The question here is at which strain along [010] under uniaxial stress the transverse strain of ZrHfNi4Si4 (Cmmm) reaches -0.17 %, within 0.04 %. We answer it with PBEsol calculations in VASP. For this question the available settings are -1, -0.5, +0.5 and +1 %. Intermediate values cannot be run.

The search begins at -1 %, with a result of 0.40 %. The result so far is too high, and a crystal that is stretched in one direction usually shrinks across it. On that basis the search continues with -0.5 %, which returns 0.20 %. The last two points, joined by a straight line, suggest about +0.42 %. We take the nearest available setting, +0.5 %, which gives -0.19 %. The result lies within the tolerance, which completes the search after three runs.